The aim is to find, among 11 crystals of four elements, one with an effective electron mass of 1.135 mₑ, within 0.080 mₑ. Candidates are calculated one by one with WC in Quantum ESPRESSO 7.5. Before these calculations, all structures had been relaxed with PBEsol.

For each candidate, the band gap from earlier calculations is as follows:

```
candidate    structure  band gap (eV)
Li2NbAsO6           R3          2.929
GaInCu2O4        P-3m1          0.422
ZnCd2SeS2         P3m1          0.538
MnNiAs2O6          R3m          0.561
ZrHf2Si3O12         P1          4.751
HfTi2SnO8           P2          3.150
Mg2ZnCdS4           Pm          2.209
Ba2ZrTiO6         P4mm          2.452
SrCaAu4O8          I-4          1.645
Ca2HfSnO6         Amm2          3.233
K2Ag2TeSe         P4mm          0.522
```

Among crystals of four elements, earlier results link a larger band gap to a larger effective electron mass in most cases. The search uses this.

The search starts with K2Ag2TeSe, which gives 0.120 mₑ.

A larger band gap should raise the result, so Ba2ZrTiO6 (2.452 eV) follows and gives 0.598 mₑ.

By a linear estimate from the last two results, the target lies near a band gap of 4.620 eV. The closest candidate left is ZrHf2Si3O12 (4.751 eV), which yields 2.411 mₑ.

A straight line through the last two results puts the target at a band gap of about 3.133 eV. Of the remaining candidates, HfTi2SnO8 comes nearest, at 3.150 eV, and gives 1.271 mₑ.

Linear estimate: a band gap of about 2.959 eV. Nearest remaining candidate: Li2NbAsO6, at 2.929 eV, giving 1.103 mₑ.

That matches the target of 1.135 mₑ, so this is the crystal sought. The search ends after five runs.